Among 11 crystals that contain niobium, I looked for a maximum instantaneous d-shell moment of 1.77 μB to within 0.01 μB, calculating one candidate at a time with PBEsol+DMFT in w2dynamics 1.1.5 on the bands of Quantum ESPRESSO 7.5. Before these calculations, I had relaxed the crystal structures with r2SCAN. The calculations assume a paramagnet at 600 K.

For each candidate, the maximum lasting d-shell moment is known from earlier calculations. Here are the values.

\begin{tabular}{lrr}
\hline
candidate & structure & max. lasting moment of a d shell (μB) \\
\hline
TiNbAlC & P-3m1 & 0.08 \\
Ta3NbO5 & Cm & 0.06 \\
TiNbCo4 & P4\_122 & 0.30 \\
TiNbCo4 & Pmma & 0.32 \\
ZrHf2NbN4 & P4/mmm & 0.13 \\
NbVC2 & R-3m & 0.16 \\
Nb2Al3Ni & P6\_3/mmc & 0.08 \\
NbRh3 & Cu3Au type & 0.03 \\
NbPt2 & I4/mmm & 0.11 \\
Nb4AlSiN2 & P-6m2 & 0.09 \\
ZrTaNbRu3 & P4mm & 0.15 \\
\hline
\end{tabular}

Earlier results offer a useful hint for crystals that contain niobium. Those with a larger maximum lasting d-shell moment mostly also have a larger maximum instantaneous d-shell moment, so I chose with that in mind.

1. I began with TiNbAlC and got 1.69 μB.
2. The value is too low, so the next candidate has a larger maximum lasting d-shell moment: NbVC2, at 0.16 μB, giving 1.75 μB.
3. That is too low, so next comes a crystal with a larger maximum lasting d-shell moment: TiNbCo4 (P4_122), with 0.30 μB. It gives 1.77 μB.

That value is what I was looking for, so the search ends with this crystal.